Among 11 crystals of space group I-4m2 that contain antimony, one is sought whose density equals 5.7 g/cm³ to within 0.1 g/cm³. Calculations with PBEsol in Quantum ESPRESSO are made for a single candidate at a time.

For each candidate, the mean atomic mass is available in advance, as follows.

| candidate | mean atomic mass (u) |
|---|---|
| Ga3Sb2P | 80.6 |
| GeSb2S4 | 63.5 |
| In7SbAs6 | 98.2 |
| B8Sb4AsP3 | 46.3 |
| Al3Sb2P | 59.2 |
| Ni4CuAgSnSb | 80.8 |
| B3Sb2P | 51.2 |
| LiCr4SbO8 | 33.2 |
| Ga2InSb3 | 103.3 |
| In3Sb2P | 103.2 |
| Ga5SbAs2P2 | 68.2 |

Among crystals of space group I-4m2 that contain antimony, a higher mean atomic mass has mostly gone with a higher density in earlier results. This trend is used to choose which candidate to try.

A first calculation, for In3Sb2P, returns 5.5 g/cm³. Since the result is below the target, Ga2InSb3 is chosen next for its higher mean atomic mass of 103.3 u. Its result is 5.6 g/cm³. This is the crystal that was sought, and the search ends here.